# Screening of crystals that contain copper for a chosen effective electron mass

This search covers 10 crystals that contain copper. It looks for an effective electron mass of 0.69 mₑ, within 0.03 mₑ. Each run is an HSE06 calculation in VASP 6.6.1 for a single candidate.

Input data: the band gap of each candidate, from earlier calculations.

| candidate | band gap (eV) |
|---|---|
| Cd2Cu3AgI8 (C2) | 2.68 |
| GaCuS2 (I-42d) | 2.20 |
| CuScO2 (R-3m) | 3.66 |
| AlCdCuHgSe4 (I-4) | 1.21 |
| Ga2Cu2TeS3 (C2) | 1.84 |
| LaCuO2 (R-3m) | 3.94 |
| InCd2CuS4 (I-42m) | 1.52 |
| TaCuAg2Te4 (P-42m) | 1.89 |
| ZnBeGaCuS4 (I-4) | 3.30 |
| Mg2ScCuS4 (I-42m) | 3.23 |

Earlier results for crystals that contain copper show a trend. Those with a larger band gap mostly have a larger effective electron mass. This guides the choice of candidates.

The first calculation is for ZnBeGaCuS4. The result is 0.24 mₑ. Since the value is too low, LaCuO2 follows. Its band gap of 3.94 eV is larger. The calculation gives 0.69 mₑ. This crystal matches the target of 0.69 mₑ. The search is complete after two runs.